## Matching a wanted electronic permittivity within crystals that contain sodium

Among 8 crystals that contain sodium, find one with an electronic permittivity of 2.39 (tolerance 0.04). Calculations: r2SCAN in the unnamed plane-wave code, one candidate per run. Geometries come from an earlier relaxation with PBEsol. Each candidate's band gap, from earlier calculations:

```
candidate	structure	band gap (eV)
NaAgCl2	Pmmm	2.47
Na2ClF	R-3m	5.00
Na2IF	R-3m	2.38
NaAgCl2	Pmmn	2.82
NaLiAg2Cl4	Pmm2	2.64
Na4AgBr2Cl3	Immm	3.41
Na2Li2AgBr2Cl3	Imm2	3.63
NaAgCl2	P4/mmm	1.93
```

Earlier results for crystals that contain sodium show that a larger band gap mostly goes with a lower electronic permittivity, which guides the choice here.

First up: NaAgCl2 (Pmmm), giving 3.36.

Above the target. A larger band gap is tried with Na2ClF (5.00 eV), which gives 2.19.

As the value fell short of the target, Na2Li2AgBr2Cl3, whose band gap is smaller at 3.63 eV, was calculated next and gave 3.09.

The search stops here with no candidate found. Both the data so far and the guiding rule point to a band gap between 3.63 eV and 5.00 eV. No untried crystal has one in that range. The closest after three runs was the value for Na2ClF, 2.19.